### Matching a required band gap within a set of crystals of four elements

Using HSE03 in the unnamed code, the band gap is calculated for one candidate after another, in order to find which of 13 crystals of four elements reaches 2.777 eV within 0.200 eV. Before these calculations, the structures were relaxed with PBEsol.

For each candidate, the already known mean atomic mass is listed below.

```
candidate	mean atomic mass (u)
AlGaIn4As6 (P3m1)	84
ZrTiPb2O6 (Fm-3m)	65
Sc2GaIn2N5 (R3m)	46
CaMgZnO3 (P3m1)	30
Ba2HfTiO6 (Pmm2)	60
AlIn3Sb3As (R3m)	101
La2LuScO6 (P3m1)	59
YGa2InN4 (I-4m2)	50
Ba2NbInO6 (P4/mmm)	58
Sc2TiSiO7 (Cm)	25
Zr2SnPbO6 (P4/mmm)	60
Cu6I3BrF2 (P31m)	73
BaCaTi2O6 (I-42m)	37
```

The choice is guided by earlier results for crystals of four elements: where the mean atomic mass is higher, the band gap mostly takes a smaller value.

The first candidate is YGa2InN4, whose band gap comes out as 1.117 eV.

Since the value is too low, a candidate with a lower mean atomic mass is chosen, namely CaMgZnO3 (30 u). The calculation gives 3.308 eV.

The last two results suggest, by a linear estimate, a mean atomic mass of about 35 u. BaCaTi2O6 is closest among those left, at 37 u. It yields 3.279 eV.

To lower the result, the search moves to a higher mean atomic mass: Sc2GaIn2N5, with 46 u, gives 2.753 eV.

This crystal is therefore the one sought, and the search ends.